Target: a mean nearest-neighbour distance of 2.3545 Å for Ni2AsP (P-6m2), to within 0.0008 Å, by varying the biaxial strain in the (0001) plane. Calculations were done with PBEsol in GPAW 26.7.0. We can carry out calculations at 0, +1, +2 and +3 %, and at no other settings.

The first run, at +2 %, gives 2.3691 Å. Because stretching a crystal usually moves its atoms apart, a result that is too high calls for a move towards +1 %. That run gives 2.3672 Å. Right direction, not far enough: the run at 0 % yields 2.3543 Å. Close enough to 2.3545 Å, so the search is complete. Interpolated between the runs, +0.02 % would give 2.3545 Å exactly.